# Screening crystals of space group R3m by maximum zone-centre phonon frequency without LO shift

I look among 9 crystals of space group R3m for one with a maximum zone-centre phonon frequency without LO shift of 447.46 cm⁻¹ within 20.00 cm⁻¹, calculating each candidate in turn with PBEsol in the unnamed code.

The table gives the volume per atom of each candidate, taken from earlier calculations.

```json
[
  {"candidate": "KLiNb2O6", "volume per atom (Å³)": 12.61},
  {"candidate": "Ga2In5N7", "volume per atom (Å³)": 14.31},
  {"candidate": "In4CdSb4S", "volume per atom (Å³)": 32.76},
  {"candidate": "GaInSbAs", "volume per atom (Å³)": 28.36},
  {"candidate": "Mg2Pb2TeSe3", "volume per atom (Å³)": 33.80},
  {"candidate": "ZrNbSn2O6", "volume per atom (Å³)": 13.99},
  {"candidate": "CuSiAsS", "volume per atom (Å³)": 18.70},
  {"candidate": "ZrTiSi", "volume per atom (Å³)": 18.97},
  {"candidate": "Si7Sn", "volume per atom (Å³)": 21.60}
]
```

Earlier results for crystals of space group R3m show that those with a larger volume per atom mostly have a lower maximum zone-centre phonon frequency without LO shift. I used this to choose among the candidates.

Starting with KLiNb2O6, I obtain a maximum zone-centre phonon frequency without LO shift of 913.04 cm⁻¹. The result is too high. I move to a larger volume per atom and try GaInSbAs (28.36 Å³), which gives 239.70 cm⁻¹. A linear estimate gives a volume per atom of about 23.50 Å³. The nearest remaining candidate is Si7Sn with 21.60 Å³, and its result is 488.15 cm⁻¹. The search ends here with no match. Judging by what I have computed and by the rule I followed, the volume per atom should lie between 21.60 Å³ and 28.36 Å³. Among the candidates I have not yet tried, none lies there. Of all the crystals I did compute, Si7Sn came closest, with 488.15 cm⁻¹.